Search over share of V replaced by Hf for a chosen net spin moment per atom in VCo (CsCl type)

The question is which share of V replaced by Hf gives VCo (CsCl type) a net spin moment per atom of 0.91 μB, within 0.03 μB. It is answered by calculations with r2SCAN, carried out in the unnamed plane-wave code. Calculations are available only at the following settings: 0, 25, 50, 75 and 100 %.

The search begins at 50 %, which gives 0.81 μB. That falls short of the target, but one point alone does not indicate which way to go. A second run at 0 % gives 0.98 μB.

The last two runs, joined by a straight line, point to about 21 %. The nearest setting that can be used is 25 %, giving 0.91 μB. That is close enough to 0.91 μB, and no further runs are made. In total three runs were needed.